The strain along [001] under uniaxial stress needed for a target uniaxial stress in NbW (Amm2)

This search looks for the strain along [001] under uniaxial stress at which the uniaxial stress of NbW (Amm2) hits −1.58 GPa to within 0.30 GPa, using MACE-MPA-0 as implemented in MACE 0.3.16. Calculations can be done at -1.6, -0.8, +0.8 and +1.6 %, and at no other setting.

A first calculation at −1.6 % yields −2.93 GPa. Our last value was too low, and since more stretching needs more tensile stress, we know where to look next. The run at +0.8 % gives 1.49 GPa. A linear estimate from the last two runs points to about −0.87 %. We run at the closest available setting, −0.8 %, and get −1.46 GPa. That meets the target of −1.58 GPa within the tolerance, so no further runs are needed.

Below is the full list of runs, in the same order as they were made.

```
strain (%)	uniaxial stress (GPa)
-1.6	-2.93
0.8	1.49
-0.8	-1.46
```